I search for the pressure that gives NbN (NiAs type) an electron mean free path at 300 K of 16.7 nm, within 0.1 nm. The runs use PBEsol in the unnamed code. The available runs cover 0, 4, 8 and 12 GPa, with nothing in between.

The first run, at 0 GPa, gives 15.5 nm. A value below the target came from the very first run, which used an extreme setting. Only the settings on the opposite side are left, and 4 GPa is tried next, giving 16.1 nm. A straight line through the last two runs reaches the target at about 8.0 GPa. The nearest setting available is 8 GPa, and it gives 16.7 nm. This meets the target 16.7 nm within the tolerance, so no further runs are needed.